Crystals of space group Cm that contain tin: screening by formation energy

The question here is which of the 10 crystals of space group Cm that contain tin comes to a formation energy of -0.2150 eV/atom, to within 0.0400 eV/atom. Calculations are done one candidate at a time, with PET-OMat-S in UPET 0.3.1.

Earlier calculations give the following values of mean nearest-neighbour distance for the candidates:

\begin{tabular}{lr}
\hline
candidate & mean nearest-neighbour distance (Å) \\
\hline
Si10GeSn & 2.392 \\
Ge3Sn5 & 2.673 \\
Si3Ge2SnN8 & 1.890 \\
Si2SnC5 & 1.740 \\
SnPb5Se3S3 & 2.966 \\
Si7SnC4 & 2.001 \\
Co3SiSn3 & 2.418 \\
SnC & 1.973 \\
Ni3SiSn3 & 2.513 \\
Si3GeSnC3 & 1.991 \\
\hline
\end{tabular}

Among crystals of space group Cm that contain tin, a larger mean nearest-neighbour distance has mostly gone with a lower formation energy in earlier results. The search used this as a guide. Starting with Si7SnC4, the calculated formation energy is 0.3520 eV/atom. Too high. Moving to a larger mean nearest-neighbour distance, the search takes Ni3SiSn3, at 2.513 Å, which returns -0.2139 eV/atom. This crystal is therefore the one sought, and the search ends here.